Task: find the biaxial strain in the (0001) plane at which the volume per atom of SiC (P3m1) reaches 10.8 Å³, within 0.1 Å³. Each trial is an r2SCAN calculation in the unnamed plane-wave code. You may choose from -2.4, -1.2, 0, +1.2 and +2.4 %, and no other settings are possible.

The search begins at -1.2 %, which gives 10.1 Å³. So far the result is too low, and it is known that stretching a crystal usually gives it more volume. The search therefore continues with +1.2 % and obtains 10.6 Å³. Drawing a straight line through the last two results gives an estimate of about +2.2 %. We run at +2.4 %, the nearest available setting, and get 10.8 Å³. With this, the result is within the tolerance and we stop after three runs.